Among 13 yttrium-doped crystals, we search for one with a change in volume per atom of 0.8 % within 0.2 %, calculating each candidate separately with PBE in VASP. Values of distance to the site's neighbours from earlier calculations are collected for all candidates in the following table.

<table>
<tr><th>candidate</th><th>crystal structure</th><th>defect</th><th>mean distance to neighbours (Å)</th></tr>
<tr><td>SrAl4</td><td>I4/mmm</td><td>Y-doped, cell of 25 atoms</td><td>3.46</td></tr>
<tr><td>BaSrZn2Ge2</td><td>P-6m2</td><td>Y-doped, cell of 24 atoms</td><td>3.42</td></tr>
<tr><td>ZrNi5</td><td>F-43m</td><td>Y-doped, cell of 24 atoms</td><td>2.87</td></tr>
<tr><td>HfZn2O4</td><td>spinel</td><td>Y-doped, cell of 28 atoms</td><td>2.14</td></tr>
<tr><td>ZrHfO4</td><td>Pban</td><td>Y-doped, cell of 24 atoms</td><td>2.29</td></tr>
<tr><td>SrCa3Mg8</td><td>P3m1</td><td>Y-doped, cell of 36 atoms</td><td>3.68</td></tr>
<tr><td>ZrTiO4</td><td>I-4m2</td><td>Y-doped, cell of 30 atoms</td><td>2.23</td></tr>
<tr><td>ScHf3</td><td>P6_3/mmc</td><td>Y-doped, cell of 24 atoms</td><td>3.23</td></tr>
<tr><td>Al2SiO5</td><td>Pnma</td><td>Y-doped, cell of 32 atoms</td><td>2.20</td></tr>
<tr><td>ZrO2</td><td>P2_1/c</td><td>Y-doped, cell of 24 atoms</td><td>2.29</td></tr>
<tr><td>Zr2HfTiO8</td><td>I-42m</td><td>Y-doped, cell of 24 atoms</td><td>2.26</td></tr>
<tr><td>BaPt2S3</td><td>P4_12_12</td><td>Y-doped, cell of 24 atoms</td><td>3.37</td></tr>
<tr><td>Li6Hf2O7</td><td>C2/c</td><td>Y-doped, cell of 30 atoms</td><td>2.25</td></tr>
</table>

For yttrium-doped crystals, earlier results show that a larger distance to the site's neighbours mostly goes with a smaller change in volume per atom, and the choice of candidates followed this trend.

1. Starting with Y-doped ZrO2, the calculated change in volume per atom is 2.2 %.
2. Too high, so a crystal with a larger distance to the site's neighbours is tried: Y-doped ZrNi5, at 2.87 Å, which gives 1.7 %.
3. The result is above the target, so we choose a crystal with a larger distance to the site's neighbours, namely Y-doped ScHf3 (3.23 Å). It gives 1.2 %.
4. A linear estimate from the last two results points to a distance to the site's neighbours of about 3.52 Å. The closest remaining candidate is Y-doped SrAl4, with 3.46 Å, which gives -2.0 %.
5. From a straight line through the last two results, the target should lie at a distance to the site's neighbours of about 3.26 Å. Y-doped BaPt2S3, at 3.37 Å, is the nearest of those left and gives -0.1 %.

From the results so far and the rule that guided the search, the wanted crystal should have a distance to the site's neighbours between 3.23 Å and 3.37 Å. None of the untried candidates lies in this range. The closest result was that of Y-doped ScHf3, with 1.2 %.